To find the biaxial strain in the (010) plane at which Be3HgSe2S2 (Pmm2) attains a strain normal to the plane of -0.7 %, within 0.1 %, we performed a series of PET-OMAD-S calculations with UPET 0.3.1. Since runs are possible only at -2, -1, +1 and +2 %, the answer is restricted to these values.

An initial calculation at -2 % yields 1.4 %. It is known that a crystal that is stretched in a plane usually gets thinner across it. As the current result was too high, this pointed to -1 % as the next setting, and the run there gave 0.7 %. The straight line defined by the last two results crosses the target at approximately +1.0 %, so the next run was made at +1 %, the nearest available setting. It yields -0.7 %. This value lies within the tolerance, so the search was complete after three runs.